**A crystal with the chosen band gap among crystals that contain aluminium**

This entry searches 13 crystals that contain aluminium for one with a band gap of 5.756 eV, allowing 0.100 eV. I calculate candidates in turn with LDA, using GPAW. The structures used here come from earlier relaxations with r2SCAN. The candidates and their known mean atomic masses are:

| candidate | structure | mean atomic mass (u) |
|---|---|---|
| LuAlO3 | R-3c | 50.0 |
| Al3GaPN3 | P1 | 28.0 |
| Al2SiO5 | Cmcm | 20.3 |
| AlRe2 | I4/mmm | 133.1 |
| AlBPN | Pmc2_1 | 20.7 |
| AlRu | CsCl type | 64.0 |
| La2AlBiO6 | P-6m2 | 61.0 |
| Ti2Al2RhIrRu2 | I4mm | 80.9 |
| Al4PN3 | Pm | 22.6 |
| AlAuSe2 | R3m | 95.5 |
| AlIn3AsP3 | P3m1 | 67.4 |
| Al2CuRh | P4mm | 55.1 |
| Al2Ga2AsP3 | Cm | 45.2 |

Earlier results for crystals that contain aluminium show that those with a higher mean atomic mass mostly have a smaller band gap. This guides the choice of the next candidate. Starting with AlBPN, the band gap is 0.000 eV. The result is below the target. I turn to a crystal with a lower mean atomic mass, Al2SiO5 (20.3 u), which gives 5.712 eV. With this, the crystal that meets the target of 5.756 eV is found, and the search ends.